Target: a band gap of 2.346 eV for NbBr2Cl2 (Cm), within 0.010 eV. Setting: pressure. Method: PBE0@PBE in GPAW 26.7.0. The crystal structures were relaxed with PBE+D3(BJ) beforehand. Calculations are available only at 0, 1.5, 3 and 6 GPa.

At 0 GPa, the result is 2.471 eV.
The search began at an end of the available settings. That result exceeds the target. The next candidate is 3 GPa, on the only side left. It yields 2.340 eV.
This value is close enough to 2.346 eV. The search is complete after two runs.